Tuning the mean nearest-neighbour distance of SnSiO4 (Cmmm): a search over biaxial strain in the (010) plane

The aim is to find the biaxial strain in the (010) plane at which the mean nearest-neighbour distance of SnSiO4 (Cmmm) reaches 1.8564 Å, to within 0.0030 Å. This is determined from calculations with PBEsol in VASP. Runs can be carried out at -1.2, 0, +1.2 and +2.4 %, and nowhere in between.

Starting at 0 %, the result is 1.8393 Å.

At this stage the result is too low. It is known that stretching a crystal usually moves its atoms apart, so the search moved to +1.2 %, which gave 1.8582 Å. The result is within the tolerance, and no further runs are needed.